This search varies the biaxial strain in the (001) plane for AgI (rock salt). The target is a volume per atom of 25.525 Å³, give or take 0.040 Å³. The calculations use PET-OMAD-S+D3(BJ) in UPET. The runs are limited to -0.8, 0, +0.8 and +1.6 %.

The first run, at +0.8 %, gives 25.784 Å³.

The value so far is too high. We know that stretching a crystal usually gives it more volume. This points to 0 % as the next setting. It gives 25.531 Å³. This falls within the tolerance of the target value, 25.525 Å³. The search ends after two runs.